**Which share of Mg replaced by Zn gives MgO (rock salt) the wanted isotopically pure lattice thermal conductivity at 300 K**

At what share of Mg replaced by Zn does the isotopically pure lattice thermal conductivity at 300 K of MgO (rock salt) reach 18.75 W/(m K), within 0.70 W/(m K)? Calculations with PET-MAD-S 1.6+D3(BJ) in UPET answer this. The choice of setting is limited to 0, 25, 50, 75 and 100 %.

Starting at 0 % gives a value of 72.77 W/(m K). The search began at the end of the range. That first value was too high. So the remaining settings all lie on one side. Next comes 50 %, which gives 20.30 W/(m K).

The last change moved the value the right way. Going further, to 75 %, gives 16.66 W/(m K). The target of 18.75 W/(m K) is bracketed by 50 % and 75 %. These are adjacent settings. Neither result lies within the tolerance. 50 % gives the closest value, 20.30 W/(m K). On a straight line between the two, the target is reached at about 61 %.

Each run from the text above appears in the following table. Rows follow the order of the runs.

```
share replaced (%)	lattice thermal conductivity at 300 K, single isotopes (W/(m K))
0	72.77
50	20.30
75	16.66
```